We look for a crystal with a substitution energy of 0.46 eV, give or take 0.08 eV, among 14 copper-doped crystals. The calculations use HSE06 in the unnamed code and are done for one candidate at a time. From earlier calculations we already know the distance to the site's neighbours of every candidate. These values are collected in the following table.

| candidate | crystal structure | defect | mean distance to neighbours (Å) |
|---|---|---|---|
| Ga5Ni | I4/mcm | Cu-doped, cell of 24 atoms | 2.628 |
| Ba3Al3Ga2 | P6_3/mmc | Cu-doped, cell of 32 atoms | 2.510 |
| Ta3Au | Pm-3n | Cu-doped, cell of 32 atoms | 2.823 |
| Pd2Si | P-62m | Cu-doped, cell of 27 atoms | 2.453 |
| CdTe | wurtzite | Cu-doped, cell of 36 atoms | 2.627 |
| TaCo3 | Cu3Au type | Cu-doped, cell of 32 atoms | 2.568 |
| Ni2SiO4 | spinel | Cu-doped, cell of 28 atoms | 2.081 |
| NbCr2 | cubic Laves | Cu-doped, cell of 24 atoms | 2.512 |
| Ag3Au | I4/mmm | Cu-doped, cell of 32 atoms | 2.878 |
| ZrAg5 | P4/mmm | Cu-doped, cell of 24 atoms | 2.937 |
| Ba3Zn2Au2P4 | P-3m1 | Cu-doped, cell of 44 atoms | 2.564 |
| MnPd | CsCl type | Cu-doped, cell of 32 atoms | 2.690 |
| GeO2 | Pbcn | Cu-doped, cell of 24 atoms | 1.913 |
| Ta2Si | I4/mcm | Cu-doped, cell of 24 atoms | 2.600 |

Among copper-doped crystals, a larger distance to the site's neighbours mostly goes with a lower substitution energy, according to earlier results. This helps us choose the next candidate.

Our first choice is Cu-doped ZrAg5, which gives 0.16 eV. Since the value is too low, we look for a smaller distance to the site's neighbours. Cu-doped Ag3Au, at 2.878 Å, gives 0.45 eV. The result fits the target of 0.46 eV, so this is the crystal we wanted. In all, the search took two runs.